Using SCAN in VASP, we calculate the band gap of 8 crystals of space group I4_1md in sequence until one reaches 3.34 eV within 0.10 eV. These calculations start from structures relaxed with PBE. The table lists each candidate with its known mean atomic mass.

| candidate | mean atomic mass (u) |
|---|---|
| SiGeO4 | 27 |
| Au2BrCl | 127 |
| SnSiO4 | 35 |
| TaN | 97 |
| LaAlGe | 80 |
| TiSnO4 | 38 |
| NbN | 53 |
| HfSiO4 | 45 |

Guided by earlier results for crystals of space group I4_1md, in which the band gap is mostly smaller where the mean atomic mass is higher, the search proceeds accordingly. The search begins with TaN. Its calculated band gap is 0.69 eV. Since the value lies below the target, we choose SiGeO4, a crystal with a lower mean atomic mass (27 u). It returns 3.30 eV. No further candidates need to be examined, since this crystal meets the tolerance.